This section searches 8 crystals that contain lanthanum for a band gap of 3.443 eV within 0.200 eV, calculating one candidate after another with PBE+D3 in VASP. Structures: relaxed with PBEsol prior to these calculations. Values of mean atomic mass, already known for all candidates, are as follows.

```
candidate,mean atomic mass (u)
La2AlGaO6 (R-3),47.05
La4SeSO12 (C2),47.70
La2CuAgSi2 (P-6m2),84.23
La2SeO6 (C2/c),50.31
La2SO6 (C2/c),45.10
LaSb (rock salt),130.34
LaAlO3 (Imma),42.78
LaAl2BiO6 (P4_2/mcm),49.78
```

The choice is guided by earlier results for crystals that contain lanthanum, in which a higher mean atomic mass was mostly accompanied by a smaller band gap.

The first candidate is La2CuAgSi2, with a band gap of 0.000 eV. The result falls short of the target. The next candidate has a lower mean atomic mass: LaAlO3 (42.78 u), giving 3.827 eV. A linear estimate gives about 46.94 u for the mean atomic mass required. Among the candidates not yet calculated, La2AlGaO6 is closest at 47.05 u. Its result is 4.349 eV. For La2AlGaO6 the value departs from the target against the expected trend. Factors other than the mean atomic mass evidently contribute, and the search proceeds. Since the value lies above the target, La2SeO6 is chosen for its higher mean atomic mass of 50.31 u. It yields 3.305 eV. This is the crystal sought. The search is complete after four runs.